Target: a band gap of 0.903 eV ± 0.080 eV for ZnPbO2 (P4mm). Runs with PBE in VASP 6.6.1 vary the number of layers until the target is met. All structures were relaxed with r2SCAN+rVV10 before these calculations. Runs are possible only at 1, 2, 3 and 4 layers.

At 1 layer, the first result is 1.612 eV. The first run uses the setting at one end of the range and gives a value that is too high. Only settings on one side remain, so 3 layers comes next. It gives 0.174 eV.

With the target between the values at 1 layer and 3 layers, the next setting is 2 layers, between the two. It yields 0.887 eV. That is within the tolerance. The search ends after three runs.